### Screening crystals of three elements by Debye temperature

Which of 10 crystals of three elements has a Debye temperature of 472.77 K, within 10.00 K? To answer this, MACE-MPA-0 calculations in MACE 0.3.16 were run for one candidate at a time. The table below records the mean nearest-neighbour distance of each candidate, taken from earlier calculations.

```
candidate,structure,mean nearest-neighbour distance (Å)
MgSnTe2,P4/mmm,3.103
MnFe3Co2,Cmmm,2.461
Zr7HfN8,C2/m,2.276
AlCuAg,Imm2,2.614
VAlCo2,Heusler,2.489
Zn4Se3S,Pm-3m,2.651
Zn3HgO4,P3m1,2.029
ThLaZn4,Pmmm,2.848
HfSn3Te8,R-3m,2.939
CeTiS2,R-3m,2.593
```

Among crystals of three elements, a larger mean nearest-neighbour distance had mostly gone with a lower Debye temperature in earlier results. The search used this as a guide, within crystals of three elements only.

1. The search began with MgSnTe2, which gave 206.28 K.
2. Below target, so the search moved to a smaller mean nearest-neighbour distance: VAlCo2 (2.489 Å) gave 397.67 K.
3. From the last two points, a straight line gave about 2.248 Å for the mean nearest-neighbour distance at the target. Zr7HfN8, with 2.276 Å, was nearest among those left and gave 580.31 K.
4. Linear estimate of the mean nearest-neighbour distance at the target: about 2.401 Å. Nearest remaining candidate: MnFe3Co2 (2.461 Å). Result: 474.94 K.

With this result inside the tolerance, the crystal was identified and no further candidates were examined. The search used four runs.